The target is a transverse strain of −0.294 % ± 0.050 % for ZrO2 (P2_1/c). The required strain along [100] under uniaxial stress is found from PET-OMAD-S runs in UPET. The accessible settings are restricted to -2.4, -1.2, +1.2 and +2.4 %.

A first calculation at +2.4 % yields −0.607 %. The current value is too low, and a crystal that is stretched in one direction usually shrinks across it. The search therefore moves to −1.2 %, with 0.141 %. A linear estimate from the last two runs points to about +0.9 %. We run the nearest setting, +1.2 %, and obtain −0.298 %. The target is reached at +1.2 %, with −0.298 %.